At what shear strain between [100] and [010] would the mean nearest-neighbour distance of Ge2TeSe (Cm) reach 2.690 Å, within 0.001 Å? Calculations with SevenNet-l3i5 in SevenNet were used to find out. Only a fixed set of settings was available for the simulations: 0, +1.2, +2.4 and +3.6 %.

The search began at +2.4 %, which gave 2.693 Å.

The value was above the target, but one run gave no direction, so the next was made at +3.6 %, giving 2.689 Å. The value was within the tolerance of the target, which ended the search after two runs.